# Matching a required energy above the bulk within sheets that contain tungsten

Which of 13 sheets that contain tungsten has an energy above the bulk of 0.443 J/m², within 0.005 J/m²? Energy above the bulk is calculated for one candidate at a time with PET-OMat-S+D3(BJ) in UPET 0.3.1.

For each candidate, the mean nearest-neighbour distance from earlier calculations is listed below.

```
candidate          form  mean nearest-neighbour distance (Å)
Cu2WSe2S2  single layer                                 2.30
HfW2O8         3 layers                                 1.82
WMoSe4     single layer                                 2.53
WTeSe          4 layers                                 2.61
WSe2       single layer                                 2.55
WMoSe2S2       3 layers                                 2.44
WMoTeS3        2 layers                                 2.45
W2Se3S     single layer                                 2.47
W3MoSe2S6      2 layers                                 2.43
WMo2Se3S3      2 layers                                 2.44
WMo3S8     single layer                                 2.40
W2MoSeS5       2 layers                                 2.42
WMoO4          2 layers                                 2.05
```

Among sheets that contain tungsten, a larger mean nearest-neighbour distance has mostly gone with a higher energy above the bulk in earlier results, and the search uses this. W2MoSeS5 is calculated first. Result: 0.534 J/m². The value is too high. WMoO4, whose mean nearest-neighbour distance is smaller at 2.05 Å, is calculated next and gives 0.409 J/m². This is too low, so a crystal with a larger mean nearest-neighbour distance is next: Cu2WSe2S2, with 2.30 Å. It gives 0.441 J/m². The crystal sought has been found, after three runs.